## Finding a crystal with a wanted maximum zone-centre phonon frequency without LO shift among crystals that contain titanium

Among 11 crystals that contain titanium, I looked for one with a maximum zone-centre phonon frequency without LO shift of 736 cm⁻¹, within 20 cm⁻¹, calculating the maximum zone-centre phonon frequency without LO shift with MACE-MPA-0 in MACE 0.3.16 for one candidate at a time.

For all candidates the mean atomic mass was already available, as follows:

| candidate | structure | mean atomic mass (u) |
|---|---|---|
| TiAg | CsCl type | 77.87 |
| TiTaNb2C4 | P3m1 | 57.83 |
| TiMnSbAs | P3m1 | 74.87 |
| HfTi2N2O | I4mm | 53.04 |
| Ti2AsC | R-3m | 45.67 |
| TiIrRuW | P4mm | 131.25 |
| TiCrN2 | P2/m | 31.97 |
| Zr3TiSe8 | I-42m | 79.44 |
| TiVC | P3m1 | 36.94 |
| Ti2N2O | Cmc2_1 | 27.95 |
| Mg2HfTiO6 | R3 | 37.10 |

The search was guided by a trend seen in earlier results for crystals that contain titanium, namely that a higher mean atomic mass mostly comes with a lower maximum zone-centre phonon frequency without LO shift.

1. The first candidate was TiCrN2, for which the maximum zone-centre phonon frequency without LO shift came out as 474 cm⁻¹.
2. The result being too low, the next candidate was Ti2N2O, which has a lower mean atomic mass (27.95 u). It gave 743 cm⁻¹.

This is the crystal sought. The search took two runs in total.